### Pressure and the volume per atom of YN (rock salt)

For YN (rock salt), the question was at which pressure its volume per atom would equal 14.94 Å³, within 0.04 Å³. It was answered with PBE calculations run in the unnamed code. The calculations could be set up only at the following settings: -2, -1, 0, 0.9, 2.1, 4.5, 15, 22.5 and 30 GPa.

The search began at 0 GPa, which gave 14.76 Å³. At this point the result was too low. It is known that pressure lowers the volume per atom, so the search moved to −2 GPa. This gave 14.95 Å³. The result matched the target of 14.94 Å³ within the tolerance, and no further runs were made. Between the runs, interpolation gave about −1.895 GPa as the setting for exactly 14.94 Å³.